Which pressure gives CoAgGe2 (Pmn2_1) a lattice parameter a of 3.355 Å, within 0.001 Å? Each run is a PBEsol calculation in the unnamed plane-wave code. Runs are limited to 0, 1.5, 3 and 4.5 GPa.

The first run, at 0 GPa, gives 3.372 Å.
The last result is too high, and pressure usually shortens the lattice parameters. The next run therefore uses 3 GPa and gives 3.355 Å.
This is within the tolerance, so the search ends.